For AlIn3N4 (Pm), the biaxial strain in the (001) plane is sought that gives a volume per atom of 13.63 Å³, with a tolerance of 0.05 Å³. All runs use PET-OMAD-S in UPET 0.3.1. The available settings are limited to -3, -1.5, 0, +1.5 and +3 %, and each run uses one of these.

Run 1, at 0 %, gives 14.12 Å³.

At this stage the result is too high, and stretching a crystal usually gives it more volume. Setting −1.5 % is therefore run next. It gives 13.87 Å³.

A straight line through the last two runs reaches the target at about −2.9 %. The nearest available setting is −3 %, which gives 13.64 Å³.

That lies within the tolerance, and no further runs are needed.